We want a strain normal to the plane of −1.350 % for NaTi2BiO6 (C2/m), within 0.200 %. The setting to change is the biaxial strain in the (100) plane. All runs are PBE calculations in VASP. The available settings are -2, -1, +1 and +2 %. Runs at any other setting are not possible.

We begin with −1 % and obtain 0.837 %.

So far the result is too high. Because a crystal that is stretched in a plane usually gets thinner across it, the next setting is +1 %. It gives −0.830 %.

The linear estimate from the last two runs is about +1.6 %. The closest setting we can use is +2 %. There the result is −1.659 %.

No setting meets the target. The target of −1.350 % lies between the results for +1 % and +2 %, which are neighbours. Neither result is within the tolerance. The closest is +2 %, with −1.659 %. A straight line between the two results reaches −1.350 % at about +1.6 %.

The runs are summed up in the table that follows. They appear in the order in which they were made.

\begin{tabular}{lr}
\hline
strain (\%) & normal strain (\%) \\
\hline
-1 & 0.837 \\
1 & -0.830 \\
2 & -1.659 \\
\hline
\end{tabular}